At what biaxial strain in the (0001) plane does SnSeS (P6_3mc) reach a strain normal to the plane of −0.660 %, to within 0.100 %? To find out, we run PBE+D3(BJ) calculations in VASP at several settings. The set of settings that can be run is fixed to -1.5, -0.75, +0.75 and +1.5 %.

Running at −1.5 % first, we obtain 1.129 %. The result so far is too high. Since a crystal that is stretched in a plane usually gets thinner across it, the next run moves to −0.75 %, which gives 0.549 %.

A straight line through the last two runs reaches the target at about +0.81 %. The nearest available setting is +0.75 %, which gives −0.595 %. The result falls within the tolerance, which completes the search.